This search looks for a minimum direct gap of 3.8 eV, within 0.2 eV, among 11 crystals of three elements, calculating one candidate at a time with PBE in Quantum ESPRESSO. All calculations use structures previously relaxed with PBEsol. Known mean atomic masses of the candidates:

\begin{tabular}{lrr}
\hline
candidate & structure & mean atomic mass (u) \\
\hline
Cd3HgTe4 & P3m1 & 131 \\
NbAlO4 & Pnc2 & 31 \\
SnC5N8 & I-4 & 21 \\
AlGa2Sb3 & P3m1 & 89 \\
Li8GeO6 & P6\_3cm & 15 \\
AlBN2 & P3m1 & 16 \\
NaNO3 & R-3c & 17 \\
Hf2CO6 & C222 & 52 \\
BaTiO3 & Amm2 & 47 \\
YNbO4 & P2/c & 41 \\
HgGeSe2 & Pmn2\_1 & 108 \\
\hline
\end{tabular}

For crystals of three elements, earlier results show mean atomic mass and minimum direct gap mostly moving in opposite directions. A higher mean atomic mass therefore points to a smaller minimum direct gap. The search starts with SnC5N8, which gives 1.3 eV. This is too low, so the next candidate has a lower mean atomic mass: Li8GeO6, at 15 u. It gives 3.7 eV. This is the crystal the search was looking for.